Matching a set density within crystals that contain magnesium

For 12 crystals that contain magnesium, the question is which one has a density of 8.6 g/cm³, give or take 0.1 g/cm³. The density of each candidate is calculated in turn with r2SCAN in the unnamed code. Known values of mean atomic mass for all candidates are listed here.

\begin{tabular}{lrr}
\hline
candidate & structure & mean atomic mass (u) \\
\hline
Y3Mg2Sn & P-3m1 & 72 \\
CaMgAlAgS4 & I-4 & 41 \\
MgBe3Te4 & P-43m & 70 \\
Mg4Bi2O & I4/mmm & 76 \\
MgGa2Te3Se & P1 & 89 \\
LaMg2 & cubic Laves & 63 \\
Ba4MgO5 & I4/m & 65 \\
Mg6Sb3As & R-3m & 59 \\
MgZrTlAg & F-43m & 107 \\
Mg2SiGeAs4 & I-4 & 56 \\
Mg2Zn5Te6S & R3m & 84 \\
Mg4ZrGeO8 & I-4 & 28 \\
\hline
\end{tabular}

Guided by earlier results for crystals that contain magnesium, the search assumes that a higher mean atomic mass mostly means a higher density.

1. A first calculation for Mg6Sb3As yields a density of 3.5 g/cm³.
2. The result falls short of the target. Moving to a higher mean atomic mass, the next candidate is MgZrTlAg (107 u), which gives 8.6 g/cm³.

This is the crystal that was looked for, so the search ends here.